## Finding the biaxial strain in the (110) plane that gives CdSe (zinc blende) a chosen band gap

Calculations with HSE12s in VASP 6.6.1 seek the biaxial strain in the (110) plane at which the band gap of CdSe (zinc blende) equals 1.551 eV, within 0.010 eV. The calculations used structures relaxed beforehand with HSE06. Runs can be made at 0, +0.8, +1.6 and +2.4 % only.

At 0 %, the first result is 1.611 eV. A result that is too high at an extreme setting leaves settings on one side only. The search therefore continued with +1.6 %. This run gave 1.473 eV. A straight line through the last two runs reaches the target at about +0.70 %. The nearest available setting is +0.8 %. It gives 1.544 eV. This is within the tolerance, and the search ended.